The question addressed here is at which biaxial strain in the (001) plane the mean nearest-neighbour distance of ZrHfO4 (P-4m2) reaches 2.063 Å, within 0.001 Å, and it is answered by RPBE calculations in VASP. Calculations are available only at -1, 0, +1 and +2 %, so the answer can be given only in terms of these settings.

At 0 %, the initial run produces 2.073 Å. It is established that stretching a crystal usually moves its atoms apart. As the value found up to this point is too high, the search continued at -1 %, where the calculation gave 2.063 Å. Since this agrees with the target of 2.063 Å within the tolerance, no further runs are needed.